This search looked for a crystal among 12 crystals of space group P-3m1 whose shear modulus was 94.43 GPa to within 3.00 GPa. Each candidate was calculated separately with SevenNet-0 in SevenNet 0.13.0.

The following values of volume per atom, one per candidate, came from earlier calculations.

| candidate | volume per atom (Å³) |
|---|---|
| Zr7VN8 | 12.3 |
| Ag3Br2F | 21.4 |
| Ba2CaHf3O9 | 14.5 |
| Fe3Co2Pd | 12.1 |
| CaCu2Se2 | 19.9 |
| Pb2SeS | 28.6 |
| Na3I2Cl | 30.5 |
| SnPb2Se3 | 29.3 |
| Ti3CN2 | 9.8 |
| Nb4CN3 | 11.4 |
| Co2NiRu3 | 12.1 |
| Ti4W2CN | 13.3 |

In earlier results for crystals of space group P-3m1, a lower shear modulus was mostly found where the volume per atom was larger. This trend guided the search. For the first candidate, Ag3Br2F, the calculated shear modulus was 5.87 GPa. To bring the value up toward the target, Nb4CN3 was taken next for its smaller volume per atom of 11.4 Å³. The result was 93.76 GPa. The tolerance was met with this crystal, and the search ended.